Tuning the volume per atom of HfO2 (P2_1/c) by share of Hf replaced by Zr

This brief looks for the share of Hf replaced by Zr at which HfO2 (P2_1/c) has a volume per atom of 11.94 Å³, to within 0.01 Å³. The calculations use PBE and are run with VASP 6.6.1. For reference, the available settings are 0, 25, 50 and 75 %, and no others.

We begin at 25 %, which gives 11.76 Å³. Since the result is too low and the direction is not yet known, the next run is at 0 %. It yields 11.67 Å³. A linear estimate from the last two runs puts the target near 75 %. The closest setting that can be used is 75 %, and it gives 11.94 Å³. With this, the target of 11.94 Å³ is reached within the tolerance, and no further runs are needed.

The following table gathers these runs in the sequence in which they were performed.

```json
[
  {"share replaced (%)": 25, "volume per atom (Å³)": 11.76},
  {"share replaced (%)": 0, "volume per atom (Å³)": 11.67},
  {"share replaced (%)": 75, "volume per atom (Å³)": 11.94}
]
```